Using SevenNet-l3i5 in SevenNet, we search for the biaxial strain in the (001) plane at which the strain normal to the plane of AlGa2In2Sb5 (Imm2) equals -3.289 % to within 0.300 %. We should keep in mind that runs are possible only at -3, -1.5, +1.5 and +3 %.

We begin at +1.5 %, where the calculation yields -1.576 %.

We know that a crystal that is stretched in a plane usually gets thinner across it. With the current value too high, this points us toward +3 %, and the run there gives -3.159 %.

The run at +3 % gives -3.159 %, which meets the target, so we stop here after two runs.